Screening crystals that contain lanthanum for a wanted density

The task is to find, among 10 crystals that contain lanthanum, a crystal with a density of 7.8 g/cm³, to within 0.1 g/cm³, calculating one candidate at a time with PBEsol in VASP 6.6.1. Each candidate's mean atomic mass is already available, as listed here:

| candidate | mean atomic mass (u) |
|---|---|
| NaLaMnMoO6 (Cm) | 40.9 |
| LaTe (rock salt) | 133.3 |
| LaSi2 (I4_1/amd) | 65.0 |
| LaAlGe (I4_1md) | 79.5 |
| LiLa2VO6 (Fm-3m) | 43.2 |
| La3Te4 (I-43d) | 132.4 |
| LaBi (rock salt) | 173.9 |
| LaIrSi3 (I4mm) | 83.1 |
| LaHg (CsCl type) | 169.8 |
| LaNb2 (cubic Laves) | 108.2 |

So, going by earlier results for crystals that contain lanthanum, a higher mean atomic mass mostly means a higher density, and that is how the candidate is chosen.

The first candidate is LiLa2VO6, with a density of 6.5 g/cm³.

The value is too low. The next choice is therefore LaIrSi3, which has a higher mean atomic mass of 83.1 u, and its result is 7.8 g/cm³.

That matches the target of 7.8 g/cm³, so this is the crystal the search was after.